For Si5GeC2 (Pmm2), the minimum direct gap is to be brought to 0.684 eV, within 0.005 eV, by varying the biaxial strain in the (001) plane. Calculations with GFN1-xTB in tblite supply the values. Results can be obtained at -0.5, 0, +0.5 and +1 %, but not at intermediate settings.

At 0 %, the starting point, the result is 0.650 eV. The result lies below the target. To learn which way to move, a second run is made at +0.5 %. It gives 0.684 eV. This is within the tolerance, and the search ends.